For ZnS (wurtzite), the question is which biaxial strain in the (0001) plane yields an in-plane stress of -2.1 GPa within 0.4 GPa. Calculations with PBE+D3, carried out in Quantum ESPRESSO, provide the answer. No settings other than -2.4, -1.2, +1.2 and +2.4 % were considered in the runs.

The first run, at +2.4 %, gives 3.6 GPa.

The current value is too high, and the physics offers a clear guide here: more stretching needs more tensile stress. Following this, the search turns to -1.2 %, where the value is -2.0 GPa.

With the result now inside the tolerance, the search ends. It required two runs in all.